The pressure at which Zr3HfSe8 (P-4m2) reaches a target volume per atom

The aim was to find the pressure that brings the volume per atom of Zr3HfSe8 (P-4m2) to 22.38 Å³, within 0.02 Å³. The calculations used LDA in the unnamed plane-wave code. The calculations are limited to 0, 0.5, 1, 1.5 and 2 GPa.

We started at 0 GPa and obtained 22.64 Å³.
So far the result is too high. It is known that pressure lowers the volume per atom. The search therefore moves to 0.5 GPa. There the value is 22.51 Å³.
The last two runs define a straight line that meets the target at roughly 1.00 GPa. The nearest setting we could use was 1 GPa, and it gave 22.39 Å³.
This meets the tolerance. In total, the search required three runs.

A complete record of the runs, in the order in which they were made, is given in the table below.

```
pressure (GPa)  volume per atom (Å³)
0                              22.64
0.5                            22.51
1                              22.39
```